A value of the biaxial strain in the (001) plane is sought for which Si2GeO6 (C2) has a volume per atom of 13.651 Å³, within 0.050 Å³. The volume per atom is calculated with rigid-ion Morse using LAMMPS. No settings other than -2, -1, 0, +1 and +2 % are available for runs.

At +1 %, a value of 14.004 Å³ is obtained.

A value that is too high has been obtained up to this point. Given that stretching a crystal usually gives it more volume, the next run is made at -1 %. The result is 13.495 Å³.

The last two runs, joined by a straight line, put the target at roughly -0.4 %. The run is made at 0 %, the nearest available setting, and gives 13.745 Å³.

A setting that meets the tolerance is not found. The target, 13.651 Å³, is bracketed by the results for the neighbouring settings -1 % and 0 %. The closer of these is 0 %, which gives 13.745 Å³. An estimate of about -0.4 % for the setting that would reach the target is obtained by linear interpolation.